The question for this entry: at which biaxial strain in the (001) plane does the strain normal to the plane of Fe13Co3 (P4/mmm) reach -1.826 %, within 0.400 %? We answer it with EAM calculations in LAMMPS. Calculations can be done at -3, -1.5, +1.5 and +3 %, and at no other setting.

We start at -1.5 % and get 2.020 %. Our last value was too high, and since a crystal that is stretched in a plane usually gets thinner across it, we know where to look next. The run at +1.5 % gives -2.007 %. That meets the target of -1.826 % within the tolerance, so no further runs are needed.